Re2MoO9 (P4/mmm): finding the biaxial strain in the (001) plane that gives the wanted volume per atom

I want to know at which biaxial strain in the (001) plane the volume per atom of Re2MoO9 (P4/mmm) reaches 13.59 Å³, within 0.04 Å³. I answer this with PET-MAD-S 1.6 calculations in UPET. The available runs cover -1.2, 0, +1.2 and +2.4 % and nothing in between.

The run at 0 % comes out at 13.29 Å³. At this point the value was too low, and it is known that stretching a crystal usually gives it more volume. Following that, I tried +1.2 %, which gave 13.58 Å³. That is within the tolerance, so I ended the search here after two runs.